## Effect of share of Si replaced by Ge on the lattice parameter a of Si5C3 (P-43m), with a target value in view

The aim is to find the share of Si replaced by Ge at which Si5C3 (P-43m) has a lattice parameter a of 4.80 Å, to within 0.01 Å. I use SCAN in VASP. Runs are available at 0, 40, 60, 80 and 100 % and at no other settings.

I start at 0 % and obtain 4.64 Å. My first run used the setting at one end of the range, and its result came out too low. That leaves only settings on one side, so I ran 40 % next, which gives 4.74 Å.

The linear estimate from the last two runs is about 64 %. I run the closest setting, 60 %, and get 4.80 Å. It matches the target of 4.80 Å within the tolerance. Search complete.